The task here is to find the pressure at which the lattice parameter a of AlAuO2 (R-3m) comes to 2.8417 Å, within 0.0020 Å. We answer it by calculation with PBE in Quantum ESPRESSO. Calculations are available only at the following settings: 0, 1.5, 3 and 6 GPa.

We begin at 0 GPa and obtain 2.8713 Å. It helps here to recall that pressure usually shortens the lattice parameters. The value obtained so far is too high, so the next run uses 3 GPa, on the side this indicates, and yields 2.8557 Å. A straight line through the last two points meets the target at about 5.7 GPa. The nearest available setting, 6 GPa, yields 2.8413 Å. This lies within the tolerance of the target, so the search ends after three runs.